Crystals of space group Pm: screening by formation energy

Among 14 crystals of space group Pm, the one with a formation energy of -2.069 eV/atom, within 0.100 eV/atom, is sought. Candidates are calculated one after another with MACE-MPA-0+D3(BJ), using MACE 0.3.16.

The mean atomic mass of each candidate is already known and is listed below.

\begin{tabular}{lr}
\hline
candidate & mean atomic mass (u) \\
\hline
KNa2TaNb2O9 & 39.72 \\
Zn2CdHgSe2S2 & 83.23 \\
HfSiGeSnO8 & 43.83 \\
ZnGa6SiN8 & 38.99 \\
AlGaIn2AsP3 & 61.77 \\
HfSnSe2S2 & 86.54 \\
Al2GaIn5Sb2P6 & 70.45 \\
TiSn3Se3S5 & 66.77 \\
Ga4Te2SeS & 80.64 \\
Mg3Zn5O8 & 32.99 \\
Rb2TaNbO6 & 54.08 \\
AlGaIn3P5 & 59.60 \\
Sb8TeSe5S6 & 84.44 \\
Ba2SeSO6 & 48.17 \\
\hline
\end{tabular}

Earlier results for crystals of space group Pm show that a higher mean atomic mass mostly goes with a higher formation energy. This tendency guided the choice of candidates.

Starting with HfSnSe2S2, the calculated value is -0.968 eV/atom. To lower the result, a candidate with a lower mean atomic mass is selected: Al2GaIn5Sb2P6 (70.45 u), giving -0.177 eV/atom. The calculation for Al2GaIn5Sb2P6 moved the result away from the target, in contradiction to the rule of thumb. The mean atomic mass alone does not decide the outcome, and further candidates are calculated. Since the result is too high, ZnGa6SiN8 is chosen next for its lower mean atomic mass of 38.99 u. Its calculated value is -0.671 eV/atom. Since the result is too high, Mg3Zn5O8 is chosen next for its lower mean atomic mass of 32.99 u. Its calculated value is -2.018 eV/atom. As the result lies within the tolerance, the search ended with this crystal.